Finding the strain along [1-100] under uniaxial stress for a set volume per atom in GaS (R-3m)

This entry finds the strain along [1-100] under uniaxial stress at which the volume per atom of GaS (R-3m) reaches 21.376 Å³, within 0.020 Å³. Calculations with PET-MAD-S 1.6+D3(BJ) in UPET supply each value. Runs are possible at -3, -2, -1 and 0 % only.

The initial setting is -1 %, and the result is 21.268 Å³.

The value so far is too low. Since stretching a crystal usually gives it more volume, the search moves to 0 %, which gives 21.376 Å³.

With this result inside the tolerance, the search concludes after two runs.